Sought here is the share of S replaced by Se at which TaCu3S4 (P-43m) attains a formation energy of -0.52 eV/atom, within 0.01 eV/atom, as calculated with PBEsol in VASP 6.6.1. Runs are restricted to 0, 25, 50, 75 and 100 %, and no intermediate settings can be computed.

At 0 %, the first run gives -0.63 eV/atom. Because the opening run already used the outermost setting and came out too low, the search could move in one direction only. The next run used 25 %, with the result -0.59 eV/atom.

From a linear estimate through the last two runs, the target lies at about 69 %. The closest setting, 75 %, gives -0.52 eV/atom. That is close enough to -0.52 eV/atom, so the search stops after three runs.

Below, the runs appear in the sequence in which they were carried out.

```
share replaced (%)  formation energy (eV/atom)
0                                        -0.63
25                                       -0.59
75                                       -0.52
```